## Search among crystals that contain silver for a target effective hole mass

To find which of 11 crystals that contain silver has an effective hole mass of 2.0 mₑ within 0.1 mₑ, I calculated the candidates one by one with PBE in Quantum ESPRESSO.

For reference, the candidates and their minimum direct gap, known from earlier calculations, are:

```json
[
  {"candidate": "Cu7AgO4", "structure": "R-3m", "minimum direct gap (eV)": 0.371},
  {"candidate": "Cu3AgO2", "structure": "R-3m", "minimum direct gap (eV)": 0.799},
  {"candidate": "NbAg3O4", "structure": "C2/c", "minimum direct gap (eV)": 1.447},
  {"candidate": "Cs2CuAgO2", "structure": "C2/m", "minimum direct gap (eV)": 1.301},
  {"candidate": "LiAgCl2", "structure": "Pmn2_1", "minimum direct gap (eV)": 2.388},
  {"candidate": "In2Ag2IBr2Cl", "structure": "P4mm", "minimum direct gap (eV)": 1.757},
  {"candidate": "Cs2YAgF6", "structure": "Fm-3m", "minimum direct gap (eV)": 3.584},
  {"candidate": "Cu2Ag2SO", "structure": "Cmm2", "minimum direct gap (eV)": 0.640},
  {"candidate": "AgCl", "structure": "rock salt", "minimum direct gap (eV)": 2.897},
  {"candidate": "TaNbAg2O6", "structure": "P4/m", "minimum direct gap (eV)": 1.362},
  {"candidate": "TaAgN2", "structure": "R-3m", "minimum direct gap (eV)": 1.240}
]
```

Earlier results for crystals that contain silver show that those with a larger minimum direct gap mostly have a larger effective hole mass. I used this to guide the choice of the next candidate. The first candidate is Cu7AgO4, whose effective hole mass comes out as 0.5 mₑ. The value is below the target. Moving to a larger minimum direct gap, I calculated LiAgCl2, whose minimum direct gap is 2.388 eV, and found 1.9 mₑ. The search therefore ends here, with this crystal as the one sought.